# Finding the pressure that gives GaAs (zinc blende) a chosen lattice parameter a

The lattice parameter a of GaAs (zinc blende) should come to 5.648 Å, within 0.003 Å. The question is which pressure achieves this. Runs with PBE+D3 in Quantum ESPRESSO are used to find out. The search is limited to 0, 0.5, 1, 1.5 and 2 GPa. Runs cannot be made at any other setting.

At 0.5 GPa, the first calculation gives 5.690 Å. So far the result is too high. Since pressure usually shortens the lattice parameters, the search moves to 1.5 GPa. That run gives 5.662 Å. A straight line through the last two runs reaches the target at about 2.00 GPa. The nearest available setting is 2 GPa. It gives 5.649 Å. This lies within the tolerance. The search took three runs.

The following table gathers every run from the text. Each appears in the order it was made.

| pressure (GPa) | a (Å) |
|---|---|
| 0.5 | 5.690 |
| 1.5 | 5.662 |
| 2 | 5.649 |